Which of the crystals that contain cadmium has the wanted band gap?

In this exercise, the band gap of 11 crystals that contain cadmium is calculated one at a time with LDA in Quantum ESPRESSO until one comes within 0.040 eV of 0.507 eV. Before these calculations, the structures had been relaxed with another method, r2SCAN.

Known in advance is the mean atomic mass of each candidate, as listed here:

```
candidate       structure  mean atomic mass (u)
Cd2TeSe              P3m1                 107.8
Cd4PbSe2S3           I4mm                  91.1
MgCd2Te2S            Imm2                  89.4
Cd2TeS                 Cm                  96.1
GaCd2AgSe2S2         Fmm2                  78.1
GaCd2AgSe3S            Cm                  83.9
MgAl2Ga2CdO8         Imm2                  32.7
CdHg3SeS3            Amm2                 111.2
Zn3CdTe2Se2          Cmm2                  90.2
MgCdSe2              P3m1                  73.7
CdSe          zinc blende                  95.7
```

Earlier results for crystals that contain cadmium show that those with a higher mean atomic mass mostly have a smaller band gap, and this guides the choice.

1. The search begins with MgAl2Ga2CdO8, whose band gap is 2.818 eV.
2. The result is too high, so the search moves to a higher mean atomic mass. For Cd4PbSe2S3, with 91.1 u, the value is 0.000 eV.
3. From a linear estimate based on the last two results, the target lies near a mean atomic mass of 80.6 u. We take GaCd2AgSe2S2 (78.1 u) and get 0.473 eV.

That is within the tolerance, so this crystal is the answer, found after three runs.